For Si3Ge (P-4m2), we search for the share of Si replaced by C that brings the mean nearest-neighbour distance to 1.74 Å within 0.01 Å. Each run is an SCAN calculation in VASP 6.6.1. The choice is limited to 0, 33.3, 50, 83.3 and 100 %. Runs at other settings are not possible.

The search begins at 33.3 %, with a result of 2.06 Å.
This is too high, and one run does not tell us which way to go, so a second run is made at 0 %. It gives 2.37 Å.
The last two points, joined by a straight line, suggest about 68 %. We take the nearest available setting, 83.3 %, which gives 1.74 Å.
This meets the target of 1.74 Å within the tolerance, so no further runs are needed.